For In4I2BrCl (Cm), we look for the pressure that gives a minimum direct gap of 0.70 eV, to within 0.01 eV. Each run is an LDA calculation in CP2K 2026.2. Only the settings 0, 0.5, 1 and 1.5 GPa are open to calculation, and no values in between can be tried.

The search opens with a run at 0 GPa, which gives 0.86 eV. An extreme setting was used first, and it produced a value above what we want. The search can only go one way from there. The next run, with 1 GPa, gives 0.74 eV. Drawing a straight line through the last two results, we expect the target at roughly 1.33 GPa. We run at 1.5 GPa, the closest available setting, and obtain 0.70 eV. This meets the tolerance, and no further runs are needed.